For BaTi2O5 (C2/m), where does the volume per atom hit 13.35 Å³, to within 0.02 Å³, as we vary the biaxial strain in the (001) plane? We find out with PBE in VASP. Now, runs can be done at -3, -1.5, 0, +1.5 and +3 %, but not at any other setting.

We start at 0 %, which gives 13.06 Å³. What we have so far is too low. Physics helps here: stretching a crystal usually gives it more volume. Following that, the next setting is +3 %, and it gives 13.34 Å³. At +3 % the result is 13.34 Å³, close enough to 13.35 Å³, and the search ends after two runs.